At which share of As replaced by P does the lattice parameter c of Al2SbAs (Pmm2) come to 5.88 Å, within 0.01 Å? We answer this with PBE calculations in SIESTA 5.4.2. The workflow supports runs at 0, 33.3, 66.7 and 100 % and at no other settings.

Our first run is at 100 % and gives 5.83 Å. A first run at the outermost setting gave a value that was too low. The only way to go from there is toward the other end, so we tried 66.7 % next and got 5.89 Å. That is inside the tolerance for a target of 5.88 Å, so we stop after two runs. If we interpolate between the runs, the value of exactly 5.88 Å lies at about 72.2 %.